The question here is which strain along [100] under uniaxial stress brings the maximum zone-centre phonon frequency without LO shift of HfO2 (P4_2/nmc) to 673.1 cm⁻¹, within 0.6 cm⁻¹. We answer it with r2SCAN calculations in the unnamed code. Results can be obtained for -1.6, -0.8, 0, +0.8 and +1.6 % and nothing in between.

At -0.8 %, the first calculation comes out at 681.4 cm⁻¹. That lies above the target. To see which way to go, a second run is made at +0.8 %, and it gives 674.6 cm⁻¹. The result moved toward the target without reaching it. A run further on, at +1.6 %, gives 673.2 cm⁻¹. That is within the tolerance, so the search ends here after three runs.